**Locating the biaxial strain in the (0001) plane that sets the mean nearest-neighbour distance of ZnCoO2 (P3m1)**

We sought the biaxial strain in the (0001) plane at which the mean nearest-neighbour distance of ZnCoO2 (P3m1) reaches 1.992 Å, within 0.001 Å, using PBE calculations in VASP. Calculations are available only at -0.75, 0, +0.75 and +1.5 %.

We started at 0 % and obtained 1.987 Å. So far the result is too low. It is known that stretching a crystal usually moves its atoms apart. The search therefore moves to +1.5 %. There the value is 1.996 Å. A straight line through the last two runs reaches the target at about +0.83 %. The nearest available setting is +0.75 %, which gave 1.992 Å. This meets the tolerance. In total, the search required three runs.